For Mo2TeSe2S (P3m1), the biaxial strain in the (0001) plane that gives a mean nearest-neighbour distance of 2.5169 Å, within 0.0010 Å, is sought with PET-MAD-S 1.6+D3(BJ) calculations in UPET 0.3.1. Available settings for runs: -1.5, -0.75, 0, +0.75 and +1.5 %, and none in between.

Run one: 0 %, with 2.5220 Å.

The current value is too high. As stretching a crystal usually moves its atoms apart, the search steps to -1.5 % and obtains 2.5110 Å.

On a straight line through the last two points, the target lies at about -0.70 %. A run at the nearest setting, -0.75 %, gives 2.5163 Å.

The result lies within tolerance, and the search is complete after three runs.

Run log, in the order the calculations were made:

```
strain (%)  mean nearest-neighbour distance (Å)
0                                        2.5220
-1.5                                     2.5110
-0.75                                    2.5163
```